The target is a band gap of 1.0 eV, within 0.1 eV. The candidates are 10 crystals that contain gallium. One candidate at a time is calculated with vdW-DF-cx in SIESTA. Earlier calculations provide the mean nearest-neighbour distance for all candidates. The table gives them.

| candidate | structure | mean nearest-neighbour distance (Å) |
|---|---|---|
| VGa | P4/mmm | 2.6380 |
| Ga2In2Sb3P | Amm2 | 2.6154 |
| GaInO2 | Cmmm | 2.0213 |
| Ga4TeSe3 | P3m1 | 2.5073 |
| GaSb | zinc blende | 2.6763 |
| MgAlGaO4 | Imma | 1.9571 |
| GaInO3 | Cm | 1.9844 |
| GaAlSb2 | Cm | 2.6776 |
| GaAlP2 | R3m | 2.3196 |
| GaInSbN | Cm | 2.2207 |

Earlier results for crystals that contain gallium show a trend. Those with a larger mean nearest-neighbour distance mostly have a smaller band gap. This guides the choice of candidate.

The first candidate is GaInSbN. Its band gap comes out as 0.0 eV. The value is too low. The search moves to a smaller mean nearest-neighbour distance. For MgAlGaO4, with 1.9571 Å, the result is 3.7 eV. The value is too high. The search moves to a larger mean nearest-neighbour distance. For GaInO2, with 2.0213 Å, the result is 0.0 eV. The last two results, joined by a straight line, suggest a mean nearest-neighbour distance of about 2.0039 Å. Among those left, GaInO3 (1.9844 Å) is closest, and it gives 1.0 eV. This is the crystal sought. The search stops after four runs.